# Finding the biaxial strain in the (010) plane that gives PdSi (Pnma) the wanted volume per atom

Using VASP 6.6.1 with PBEsol, I searched for the biaxial strain in the (010) plane at which the volume per atom of PdSi (Pnma) comes to 14.623 Å³, within 0.005 Å³. The runs are limited to the following settings: 0, +0.8, +1.6 and +2.4 %.

The first calculation, at 0 %, gives 14.540 Å³. The value so far is too low. Since stretching a crystal usually gives it more volume, the next run goes to +0.8 %, which gives 14.598 Å³. That moved toward the target but fell short. The next run, at +1.6 %, gives 14.620 Å³. That is within the tolerance, so the search stops here.

Here are all the runs described above, in the order they were made.

```
strain (%)  volume per atom (Å³)
0                         14.540
0.8                       14.598
1.6                       14.620
```